Goal: find the biaxial strain in the (001) plane at which Ta (bcc) has a c-axis Drude plasma energy of 9.177 eV (±0.010 eV). All runs used PBE in Elk 10.4.9. Relaxation was done separately, with PBEsol. Runs are only available at -1.5, -0.75, +0.75 and +1.5 %.

A first run at -1.5 % gives 8.930 eV. Since the starting run used an extreme setting and fell short, everything left lies on one side of it. -0.75 % is next and gives 8.986 eV. The last two runs, joined by a straight line, put the target near +1.81 %. The closest available, +1.5 %, gives 9.184 eV. Close enough to 9.177 eV, so that ends the search after three runs.